Strain along [110] under uniaxial stress and the mean nearest-neighbour distance of HfNbO4 (P-4m2)

The task is to find the strain along [110] under uniaxial stress at which HfNbO4 (P-4m2) has a mean nearest-neighbour distance of 2.0396 Å, to within 0.0006 Å. Calculations with SevenNet-l3i5, run in SevenNet 0.13.0, are used for this. The setting can take only the values -3.6, -2.4, -1.2 and 0 %, and each run uses one of these.

At -2.4 %, the starting point, the result is 2.0354 Å.

So far the value is too low. It is known that stretching a crystal usually moves its atoms apart. The search therefore moves to -1.2 %, with the result 2.0397 Å.

This is within the tolerance, so the search ends.